The aim is to find which of 13 crystals that contain magnesium has a band gap of 3.43 eV, within 0.10 eV. The band gap is calculated for one candidate at a time with HSE06@PBE in GPAW. The geometries were taken from earlier relaxations with PBE.

Known values of mean atomic mass for each candidate are given in the table.

<table>
<tr><th>candidate</th><th>structure</th><th>mean atomic mass (u)</th></tr>
<tr><td>MgZnSn2O6</td><td>Pmc2_1</td><td>42.31</td></tr>
<tr><td>MgZn2O3</td><td>I-4m2</td><td>33.84</td></tr>
<tr><td>MgSiO3</td><td>C2/c</td><td>20.08</td></tr>
<tr><td>La2MgP2Te</td><td>P-6m2</td><td>81.95</td></tr>
<tr><td>SrMgTaAlO6</td><td>F-43m</td><td>41.59</td></tr>
<tr><td>MgWO4</td><td>P2/c</td><td>45.36</td></tr>
<tr><td>MgZn5Hg2Te8</td><td>P3m1</td><td>110.82</td></tr>
<tr><td>Mg3Si2SnN6</td><td>P31m</td><td>27.65</td></tr>
<tr><td>MgSeO4</td><td>Cmcm</td><td>27.88</td></tr>
<tr><td>MgCd3Se2S2</td><td>P-42m</td><td>72.95</td></tr>
<tr><td>Mg2Zn2SeS3</td><td>Pm</td><td>44.32</td></tr>
<tr><td>Mg3Cd5O8</td><td>Pm</td><td>47.68</td></tr>
<tr><td>MgZn3Se2S2</td><td>P3m1</td><td>55.31</td></tr>
</table>

For crystals that contain magnesium, earlier results indicate that the band gap is mostly smaller when the mean atomic mass is higher. This rule guided the next choice. Mg3Cd5O8 is calculated first. Its band gap is 1.90 eV. Too low a value calls for a lower mean atomic mass. The next candidate, MgSiO3 with 20.08 u, gives 6.33 eV. From the last two results, a linear estimate gives roughly 38.15 u for the mean atomic mass. The candidate left that comes nearest is SrMgTaAlO6 (41.59 u). It gives 3.49 eV. Since the result agrees with 3.43 eV, this crystal is the one that was looked for.